Crystals of space group Fd-3m that contain oxygen screened by density

Our candidates are 8 crystals of space group Fd-3m that contain oxygen. The goal is a density of 4.937 g/cm³, within 0.300 g/cm³. Each calculation uses SevenNet-l3i5+D3(BJ) in SevenNet and covers one crystal.

We do not need to calculate the mean atomic mass. It is known for all candidates:

| candidate | mean atomic mass (u) |
|---|---|
| Bi2O3 | 93.2 |
| Y2Hf2O7 | 58.8 |
| P2O3 | 22.0 |
| TiO2 | 26.6 |
| Sn2Bi2O7 | 69.8 |
| HfO2 | 70.2 |
| As2O3 | 39.6 |
| Ge2Bi2O7 | 61.4 |

Among crystals of space group Fd-3m that contain oxygen, a higher mean atomic mass mostly goes with a higher density, according to earlier results. That helps us pick the next candidate.

1. We start with As2O3. The result is 3.902 g/cm³.
2. The result is too low. We move to a higher mean atomic mass and take Ge2Bi2O7 (61.4 u). It gives 8.417 g/cm³.
3. This is too high, so we go to a crystal with a lower mean atomic mass. That is Y2Hf2O7, with 58.8 u. Its result is 7.491 g/cm³.

So far the results point to a window. The wanted crystal should have its mean atomic mass between 39.6 u and 58.8 u. That follows from the data and from the rule we searched by. But no untried candidate sits in that window, so the search closes empty. Closest so far: As2O3, with 3.902 g/cm³.